**Crystals of space group Imma that contain oxygen screened for a target effective electron mass**

Task: among 11 crystals of space group Imma that contain oxygen, find one with an effective electron mass of 0.623 mₑ ± 0.020 mₑ. Candidates are calculated one by one with r2SCAN in VASP. For reference, the band gap of each candidate, known from previous calculations, is tabulated here.

| candidate | band gap (eV) |
|---|---|
| BaHfSn2O7 | 2.85 |
| SrSnO3 | 2.50 |
| LaYZr2O7 | 3.93 |
| LiBiTeO6 | 0.75 |
| SrPbO3 | 0.64 |
| LuAlO3 | 5.18 |
| ZnCdSiO4 | 2.26 |
| ScAlO3 | 4.00 |
| MgGa2O4 | 3.43 |
| Al2CdS2O2 | 1.70 |
| LaAlO3 | 4.24 |

Among crystals of space group Imma that contain oxygen, earlier results indicate that a larger band gap mostly goes with a larger effective electron mass. The choice of candidates was guided by this.

Al2CdS2O2 is calculated first: 0.313 mₑ. Too low. Next is SrSnO3, whose band gap is larger (2.50 eV). Result: 0.332 mₑ. Below target, hence a candidate with a larger band gap: MgGa2O4 (band gap 3.43 eV) gives 0.283 mₑ. Contrary to expectation, MgGa2O4 lies further from the target. So the band gap alone does not decide the outcome, and the search goes on. To raise the value, LaAlO3 is calculated (band gap 4.24 eV, larger): 0.618 mₑ. This crystal is the one sought, and the search ends here.